At which biaxial strain in the (001) plane does the band gap of Ba2Cd2BiAsF2 (P4mm) come to 0.837 eV, within a tolerance of 0.008 eV? This is established through calculations with r2SCAN using the unnamed code. Prior to these calculations, the structures were relaxed with PBE. Results can be obtained at -1, -0.5, 0, +0.5 and +1 %, and at no other settings.

A first calculation is carried out at +0.5 % and returns 0.753 eV.

The result lies below the target. Since one run alone does not show which way to go, a further calculation follows at -0.5 %. It yields 0.832 eV.

This agrees with the target within the tolerance, so no further calculation is required.